Here the task is to pick, out of 8 crystals of two elements, one whose electronic permittivity is 4.646, within 0.080. Each candidate is run separately with PBE+D3(BJ)-ATM in the unnamed plane-wave code. Based on earlier calculations, the candidates have the following minimum direct gap:

| candidate | minimum direct gap (eV) |
|---|---|
| GeO2 (rutile) | 1.4 |
| AlN (wurtzite) | 4.2 |
| Y2O3 (P-3m1) | 4.5 |
| GaN (wurtzite) | 1.8 |
| GaN (P6_3/mmc) | 1.3 |
| La2O3 (P-3m1) | 4.0 |
| GaN (zinc blende) | 1.7 |
| As2O3 (P-3m1) | 1.7 |

Earlier results for crystals of two elements show that those with a larger minimum direct gap mostly have a lower electronic permittivity, which helps guide the choice. First up is GaN (P6_3/mmc), which gives 6.550. Too high. Moving to a larger minimum direct gap, the next candidate is La2O3 at 4.0 eV, giving 4.796. The last two results, joined by a straight line, reach the target at a minimum direct gap of about 4.2 eV. So next is AlN, with 4.2 eV, giving 4.513. Unfortunately the search came up empty. What I have so far, combined with the rule used to pick candidates, says the wanted minimum direct gap lies between 4.0 eV and 4.2 eV. None of the untried candidates falls in that range. Closest was AlN, at 4.513.